At what share of Mg replaced by Ca does the lattice parameter a of Mg4CdO5 (Immm) reach 3.0287 Å, within 0.0200 Å? We answer this with PBEsol calculations in VASP 6.6.1. The calculations can be done at 0, 25, 50, 75 and 100 %. No other settings are available.

Our first setting is 100 %. It gives 3.3740 Å. The first run sat at one end of the settings, and the value was too high. There is nowhere to go but the other way. So the next run uses 50 %, which gives 3.1761 Å. The value moved toward the target, but not all the way. The next setting is 25 %, further on. There we get 3.1328 Å. Good direction, but we need more. At 0 % the result is 3.0400 Å. That falls within the tolerance. We are done after four runs.